The thickness of a film with (11-20) faces at which Al4SiC2 (R-3m) reaches a target mean nearest-neighbour distance

We search for the thickness of a film with (11-20) faces that sets the mean nearest-neighbour distance of Al4SiC2 (R-3m) to 2.0500 Å within 0.0020 Å. Each run uses PBE in the unnamed code. Calculations are available only at 3.6, 5.3, 7.1 and 8.9 Å.

We begin with 5.3 Å, which gives 2.0356 Å.

The first value is too low. To learn which way to move, we run at 7.1 Å. This gives 2.0379 Å.

The last step went the right way but not far enough. We continue to 8.9 Å. It gives 2.0487 Å.

This is within the tolerance, so no further run is needed.

The following table records each run in the sequence in which it was carried out.

\begin{tabular}{lr}
\hline
thickness (Å) & mean nearest-neighbour distance (Å) \\
\hline
5.3 & 2.0356 \\
7.1 & 2.0379 \\
8.9 & 2.0487 \\
\hline
\end{tabular}